For Hf2Nb4C5 (C2), the formation energy depends on the share of C replaced by B. Runs with PET-OMat-S in UPET 0.3.1 are used to find where it equals -0.589 eV/atom, within 0.010 eV/atom. Calculations can be run only at the settings 0, 40, 60, 80 and 100 %.

We begin at 0 %. The result is -0.736 eV/atom. The opening run sat at one end of the range of settings. Its value is too low. This leaves only the settings on one side. The search continues with 60 %, which yields -0.625 eV/atom. A linear estimate from the last two runs puts the target near 79 %. We run at 80 %, the closest available setting, and obtain -0.582 eV/atom. The result falls within the tolerance around the target. The search is complete after three runs.